The question for Sn4Se3S5 (R3m) is at which share of Se replaced by Te its volume per atom reaches 27.931 Å³, within 0.100 Å³. We are answering it with r2SCAN calculations in VASP 6.6.1. Runs are only possible at 0, 33.3, 66.7 and 100 %.

At 66.7 %, the starting point, the result is 26.880 Å³. Too low so far. To see which way the value moves, we ran a second point at 33.3 % and got 25.960 Å³. That moved us away from the target, so we turned around and ran 100 %, which gives 27.872 Å³. This is close enough to the target of 27.931 Å³, and we stop after three runs.